### HfB2 (P6/mmm): share of Hf replaced by Nb required for a given Grüneisen parameter

Task: find the share of Hf replaced by Nb that brings the Grüneisen parameter of HfB2 (P6/mmm) to 1.47 (tolerance 0.02). Method: PBEsol, program: VASP. The set of settings for which results can be obtained is limited to 0, 25, 50, 75 and 100 %.

Starting at 0 % gives 1.38.

The first run, made at the end of the available range, gave too low a value. This leaves the settings on one side only. Of these, 25 % is next, and it yields 1.48. The deviation from the target 1.47 is within the tolerance. The search ends here.